### Selecting among crystals that contain tantalum a crystal with a prescribed formation energy

Using PBE in the unnamed code, the formation energy is calculated for one candidate after another, in order to find which of 10 crystals that contain tantalum reaches -0.650 eV/atom within 0.020 eV/atom.

Earlier calculations give the following values of mean nearest-neighbour distance for the candidates.

| candidate | structure | mean nearest-neighbour distance (Å) |
|---|---|---|
| Ta7NbC8 | C2/m | 2.2328 |
| TiTaMo2 | C2/m | 2.7243 |
| Ta2WCN2 | Pm | 2.0863 |
| Ta3SiGe4 | P-43m | 2.4771 |
| Ta3V3Sb2 | Pmm2 | 2.6160 |
| TaCrC2 | P4/mmm | 2.1684 |
| TaNb2Sb3 | Cm | 2.8038 |
| Sc2TaNbAgAu | Cm | 2.9644 |
| Sr4TaNbAl2O12 | I4/mmm | 2.0999 |
| TaVSe5 | Pm | 2.4627 |

The choice is guided by earlier results for crystals that contain tantalum: where the mean nearest-neighbour distance is larger, the formation energy is mostly higher as well.

Starting with TaCrC2, the calculated formation energy is -0.222 eV/atom.

The result lies above the target. The next choice is therefore Ta2WCN2, whose mean nearest-neighbour distance of 2.0863 Å is smaller. Its result is -0.637 eV/atom.

The search is thus complete: this crystal meets the requirement within the tolerance.